### Selecting from crystals of space group Pmc2_1 by band gap

The target is a band gap of 2.134 eV within 0.100 eV. Candidates are 12 crystals of space group Pmc2_1, calculated successively with PBE in ABINIT 10.8.3. Already known for all candidates is the mean atomic mass, shown below.

| candidate | mean atomic mass (u) |
|---|---|
| TaVO5 | 45 |
| AlGaPN | 35 |
| LiTeH | 45 |
| Ga3AlN4 | 37 |
| GaInP2 | 62 |
| TaSbO5 | 55 |
| WSnO5 | 55 |
| AlIn3N4 | 53 |
| LiHS | 13 |
| Ru2AsP | 77 |
| TaNbO5 | 51 |
| CaF2 | 26 |

Earlier results for crystals of space group Pmc2_1 show that a higher mean atomic mass mostly goes with a smaller band gap, which guides the choice.

1. We start with TaVO5, whose band gap comes out as 1.570 eV.
2. Too low. A lower mean atomic mass is needed, so Ga3AlN4 (mean atomic mass 37 u) is calculated, giving 2.211 eV.

This is the crystal sought, found after two runs.